## Screening crystals of space group P6_3/mmc by maximum zone-centre phonon frequency without LO shift

Which of these 13 crystals of space group P6_3/mmc reaches a maximum zone-centre phonon frequency without LO shift of 214.69 cm⁻¹, within 10.00 cm⁻¹? We find out by running PBE in GPAW 26.7.0 on one candidate after another.

Here is the mean nearest-neighbour distance for each candidate, taken from earlier calculations.

```
candidate	mean nearest-neighbour distance (Å)
NaCl	2.75
LiMgSn	2.95
BaAl2P2	2.63
SrReH9	1.78
Co	2.49
CsMgCl3	2.76
K3P	3.31
Sn	2.87
KMnI3	3.13
NaLiTe2	2.98
Na2Pt	2.93
KNbSe2	2.79
RbF	2.78
```

The choice is guided by earlier results for crystals of space group P6_3/mmc, in which those with a larger mean nearest-neighbour distance mostly have a lower maximum zone-centre phonon frequency without LO shift.

First up is K3P, with a maximum zone-centre phonon frequency without LO shift of 165.07 cm⁻¹.

Too low, so we move to a smaller mean nearest-neighbour distance and try KMnI3 (3.13 Å), which gives 160.39 cm⁻¹.

For KMnI3, the value went the wrong way despite the rule of thumb. Clearly the mean nearest-neighbour distance does not decide everything, and the search continues. Since the result is below the target, we pick NaLiTe2, with a smaller mean nearest-neighbour distance of 2.98 Å. Result: 176.75 cm⁻¹.

Going by a straight line through the last two points, a mean nearest-neighbour distance of about 2.63 Å should hit the target. The nearest candidate left is BaAl2P2 (2.63 Å), giving 409.28 cm⁻¹.

A straight line through the last two results puts the target at a mean nearest-neighbour distance of about 2.92 Å. Of those left, Na2Pt comes nearest (2.93 Å), and it gives 219.07 cm⁻¹.

So this is the crystal we wanted, and the search ends here.